**On the share of P replaced by As required for a prescribed density of MnCoP (P-62m)**

We determine the share of P replaced by As at which the density of MnCoP (P-62m) reaches 7.65 g/cm³ to within 0.04 g/cm³, using MACE-MPA-0 calculations performed with MACE 0.3.16. Calculations could be carried out only at 0, 33.3, 66.7 and 100 %.

We begin at 100 %, which gives 7.93 g/cm³.

A result that is too high at the outermost setting leaves only one direction open. The subsequent run therefore used 66.7 %, for which the value was 7.67 g/cm³.

The result agrees with the target of 7.65 g/cm³ within the tolerance, which concludes the search.